## Finding the right strain along [0001] under uniaxial stress for a chosen mean nearest-neighbour distance in Mg2ZnO3 (P-3m1)

At what strain along [0001] under uniaxial stress does the mean nearest-neighbour distance of Mg2ZnO3 (P-3m1) reach 2.1209 Å, to within 0.0005 Å? Calculations with SevenNet-0 in SevenNet 0.13.0 answer the question. The calculations can only be run at a fixed set of settings, however: -3, -2, -1 and 0 %.

At 0 %, the starting point, the result is 2.1303 Å.
Because stretching a crystal usually moves its atoms apart, a value that is too high points towards -2 %. Running that setting yields 2.1240 Å.
If the last two results are joined by a straight line, the target lies at about -3.0 %. The nearest setting available, -3 %, gives 2.1211 Å.
That is within the tolerance, so the search stops here.